The goal here is to find, among 8 crystals that contain sulfur, one with an effective electron mass of 0.154 mₑ, within 0.007 mₑ. Candidates were calculated one after another with r2SCAN+D3(BJ) in GPAW 26.7.0. Be aware that the structures were not relaxed with the same method. The relaxation was done earlier with PBEsol. The table lists the band gap of the candidates, as obtained in earlier calculations.

```
candidate     structure  band gap (eV)
Li2ZnSnS4         I-42m          2.288
AlGaHgS4            I-4          2.365
ZnCdSeS            P3m1          1.162
ZnHgS2             P3m1          0.931
CdS            wurtzite          1.649
Li2S       antifluorite          3.859
Cd3HgS4           P-4m2          1.084
KAg2PS4           I-42m          1.714
```

Among crystals that contain sulfur, a larger band gap has mostly gone with a larger effective electron mass in earlier results, and the search uses this. Starting with ZnCdSeS, the calculated effective electron mass is 0.145 mₑ. Below the target, so the search turns to a larger band gap. For CdS, with a band gap of 1.649 eV, the result is 0.158 mₑ. CdS meets the target with 0.158 mₑ, after two runs.